**Screening of films with (010) faces for a chosen electron affinity**

To find which of 10 films with (010) faces has an electron affinity of 3.7 eV within 0.1 eV, I calculated the candidates one by one using VASP at the PBEsol level. I list below the band gap of the candidates, as known from earlier calculations.

| candidate | crystal structure | film | band gap (eV) |
|---|---|---|---|
| MgGeN2(010) | Pna2_1 | 6.6 Å | 2.025 |
| ScAlN2(010) | Cm | 5.1 Å | 1.804 |
| GaInAs2(010) | Cm | 4.1 Å | 1.512 |
| V2O5(010) | – | 12 Å, O at the surface | 1.204 |
| CaPbF4(010) | P2_1/m | 5.6 Å | 4.599 |
| CsPbBr3(010) | Pnma | 4.5 Å | 3.798 |
| AlInB2Sb4(010) | Cm | 8.1 Å | 0.311 |
| AlGa2SbAs2(010) | Imm2 | 8.3 Å | 0.700 |
| LiBeBO3(010) | P-1 | 7.9 Å | 4.539 |
| Cu2SiSeS2(010) | Imm2 | 5.5 Å | 0.658 |

Among films with (010) faces, a larger band gap has mostly gone with a smaller electron affinity in earlier results. This guided the choice of candidates.

I began with ScAlN2(010), which gave 2.5 eV. With the result too low, a smaller band gap was called for, and AlInB2Sb4(010) (0.311 eV) came next, giving 4.4 eV. A straight line through the last two results put the target at a band gap of about 0.861 eV. Of the remaining candidates, AlGa2SbAs2(010) came nearest (0.700 eV) and gave 4.1 eV. From the last two results, a linear estimate pointed to a band gap of about 1.219 eV. Among the remaining candidates, V2O5(010) was closest, with 1.204 eV, and its result was 5.5 eV. V2O5(010) did not follow the expected trend, and its result lies further from the target. Factors other than the band gap evidently play a part. With the result too high, a larger band gap was called for, and GaInAs2(010) (1.512 eV) came next, giving 3.6 eV. This crystal is the one that was sought, and the search ended after five runs.